### Density across crystals of space group P-3m1 that contain tellurium and the search for a target value

Among 11 crystals of space group P-3m1 that contain tellurium, I looked for one with a density of 7.7 g/cm³ to within 0.1 g/cm³. The calculations were done with LDA in SIESTA, one candidate at a time. We already know the mean atomic mass of all the candidates. They are listed here:

| candidate | mean atomic mass (u) |
|---|---|
| Pb2Bi2Te5 | 163.37 |
| HfTeSe | 128.35 |
| Ge3Te2Se | 92.01 |
| PdMoTe4 | 118.80 |
| GeSn2Te2Se | 107.37 |
| In2Ge2Te5 | 112.54 |
| MgCdTe2 | 97.98 |
| Ga2Ge2Te5 | 102.52 |
| WTeSe | 130.14 |
| PtSnTe4 | 137.36 |
| Al2Ge2Te5 | 93.02 |

Earlier results for crystals of space group P-3m1 that contain tellurium show that those with a higher mean atomic mass mostly have a higher density, so I used that to guide the choice.

The first candidate was Ga2Ge2Te5, with a density of 6.6 g/cm³.

The result lies below the target. The next candidate was PdMoTe4, with a higher mean atomic mass of 118.80 u, and it gave 8.1 g/cm³.

A straight line through the last two results puts the target at a mean atomic mass of about 114.46 u. Of the candidates left, In2Ge2Te5 comes nearest, at 112.54 u, and it gave 6.7 g/cm³.

The short version is that the search found nothing. Its guiding rule and the values we have so far point to a mean atomic mass between 112.54 u and 118.80 u for the crystal we are after. Among the candidates still untried, none has a value in that interval. Of everything we computed, PdMoTe4 was nearest, at 8.1 g/cm³.